Target: a mean nearest-neighbour distance of 1.916 Å for MgZnO2 (R3m), within 0.002 Å. Calculations with MACE-MPA-0 in MACE search over thickness of a film with (11-20) faces. The search is limited to runs at 4.9, 6.5, 8.2 and 9.8 Å.

The search starts at 6.5 Å and gets 1.930 Å. This is above the target. To find the direction, a second run follows at 4.9 Å, giving 1.915 Å. This is within tolerance of the target, 1.916 Å, and the search ends after two runs.